Using PBEsol in SIESTA 5.4.2, we search for the strain along [010] under uniaxial stress at which Ba2CuO3 (Immm) has a volume per atom of 16.664 Å³, to within 0.020 Å³. Calculations are available only at -2.4, -1.2, 0, +1.2 and +2.4 %.

The first run, at 0 %, gives 16.741 Å³.
The value so far is too high. Since stretching a crystal usually gives it more volume, the next run used -2.4 %, which gave 16.572 Å³.
Drawing a straight line through the last two results gives about -1.1 % for the target. At -1.2 %, the nearest setting available, the result is 16.654 Å³.
This result lies within the tolerance, which ends the search after three runs.